## Biaxial strain in the (0001) plane as a control of the band gap in PtSnSeS3 (P3m1)

Using HSE06@PBE in GPAW, we search for the biaxial strain in the (0001) plane at which PtSnSeS3 (P3m1) has a band gap of 1.149 eV, to within 0.010 eV. All structures used here were relaxed beforehand with PBE+D3(BJ). Calculations are available only at -0.8, 0, +0.8 and +1.6 %.

The calculation at 0 %, the starting point, gives 1.196 eV. Since the result exceeds the target and the direction of change is not yet known, a second run follows at −0.8 %, yielding 1.274 eV. From the last two runs, a linear estimate puts the target at about +0.48 %. The closest available setting is +0.8 %, which gives 1.121 eV. The target of 1.149 eV lies between the results for 0 % and +0.8 %, which are neighbouring settings, but neither is within the tolerance. The closer one is +0.8 %, with 1.121 eV. Linear interpolation between the two reaches the target at about +0.50 %.